We are looking for a crystal among 10 crystals that contain yttrium whose band gap is 4.3 eV, give or take 0.2 eV. Each candidate is calculated separately with PBEsol in GPAW 26.7.0. For each candidate, the formation energy is known from previous calculations:

| candidate | formation energy (eV/atom) |
|---|---|
| RbYTe2 (P6_3/mmc) | −1.390 |
| YIn3As2Br6 (Fmmm) | −0.718 |
| Y3NbO7 (Cmcm) | −3.431 |
| SrYIr4C4 (F222) | 0.116 |
| LaYSc2O6 (Pmn2_1) | −3.619 |
| YAlGa (Cmcm) | −0.599 |
| Y2SeO2 (I4/mmm) | −3.168 |
| NaYSO (Pmm2) | −2.082 |
| YPt2Si2 (P4/nmm) | −1.131 |
| CsYF4 (R-3m) | −3.683 |

Among crystals that contain yttrium, a higher formation energy mostly goes with a smaller band gap, according to earlier results. That helps us decide which candidate to try. We start with Y3NbO7, which gives 2.9 eV. We are below the target. The next crystal, CsYF4, has a lower formation energy (−3.683 eV/atom) and gives 6.9 eV. From a straight line through the last two results, the target should sit at a formation energy of about −3.519 eV/atom. LaYSc2O6, with −3.619 eV/atom, is the nearest remaining candidate and gives 4.2 eV. That matches the target within the tolerance, and the search ends with this crystal.